Using LDA in Quantum ESPRESSO 7.5, we calculate the density of NiPt5Si2Ge2 (Cm) at several values of the biaxial strain in the (001) plane until it reaches 14.49 g/cm³, within 0.02 g/cm³. Calculations are available only at -3, -2, -1 and 0 %, so the answer has to be chosen from among these settings.

A first calculation at 0 % yields 14.06 g/cm³. The result up to now is too low. It is known that stretching a crystal usually lowers its density, so the setting should be changed in that sense, and we therefore try −2 %, obtaining 14.35 g/cm³. Drawing a straight line through the last two results, we expect the target near −3.0 %. We therefore run at −3 %, the closest available setting, and obtain 14.49 g/cm³. Since this lies within the tolerance of the target value, we stop here, having made three runs in total.

In order of execution, the runs just described are summarised below.

| strain (%) | density (g/cm³) |
|---|---|
| 0 | 14.06 |
| −2 | 14.35 |
| −3 | 14.49 |